### Matching a required volume per atom within crystals of space group P-43m

Which of 9 crystals of space group P-43m has a volume per atom of 34.0 Å³, within 0.8 Å³? The volume per atom is calculated with MACE-MPA-0 in MACE 0.3.16, one candidate at a time. Each candidate is listed with its known mean atomic mass:

| candidate | mean atomic mass (u) |
|---|---|
| AlIn3Sb4 | 107 |
| B4As3P | 37 |
| Ti4CoIr3Sb4 | 110 |
| Zn4TeO3 | 55 |
| Zn4TeSe3 | 78 |
| Zn4TeS3 | 61 |
| CuAg3I4 | 112 |
| Cu4SO | 50 |
| Li4ZnCd3As4 | 61 |

For crystals of space group P-43m, earlier results link a higher mean atomic mass to a larger volume per atom in most cases. The choice follows this rule.

The search starts with B4As3P, which gives 13.3 Å³.

The result lies below the target, so CuAg3I4 is tried next, as its mean atomic mass is higher (112 u). It gives 34.3 Å³.

That is close enough to the target, and this crystal is the one looked for.